We seek the pressure at which GaAgRe2 (P4/mmm) has a Fermi velocity of 4.605 ×10⁵ m/s, to within 0.007 ×10⁵ m/s. The answer comes from r2SCAN calculations run in VASP 6.6.1. No settings other than 0, 2, 4 and 8 GPa can be run.

At 8 GPa, the first calculation gives 4.675 ×10⁵ m/s. The opening run, at an outermost setting, returned a value above the target. All remaining candidates lie on one side of it. The search continues with 4 GPa, which gives 4.601 ×10⁵ m/s. With this value the target is reached within the tolerance. The search is complete. Interpolation between the calculated points gives about 4.22 GPa for a value of exactly 4.605 ×10⁵ m/s.